A target shear modulus among crystals of space group P4/mmm

Among 9 crystals of space group P4/mmm, I searched for one whose shear modulus is 36 GPa to within 3 GPa. Each candidate was calculated separately with PBE in the unnamed code. For each candidate, the mean nearest-neighbour distance from earlier calculations is as follows.

```
candidate   mean nearest-neighbour distance (Å)
Ba2SnPbO6                                  2.28
YScCu2                                     2.92
Al2NiRu                                    2.56
CaMgHf2P4                                  2.67
Ca2TaAlO6                                  2.05
TiAu2MoO6                                  2.07
BaHfFe2O6                                  2.04
Al8CoCuRu2                                 2.48
Cu2AgSn                                    2.79
```

For crystals of space group P4/mmm, earlier results show that a larger mean nearest-neighbour distance mostly goes with a lower shear modulus, and I choose the next candidate on that basis.

Starting candidate: Ca2TaAlO6, result 102 GPa. To bring the value down, I picked YScCu2, with a larger mean nearest-neighbour distance (2.92 Å), and got 35 GPa. This is the crystal the search was meant to find, and no further candidates need checking.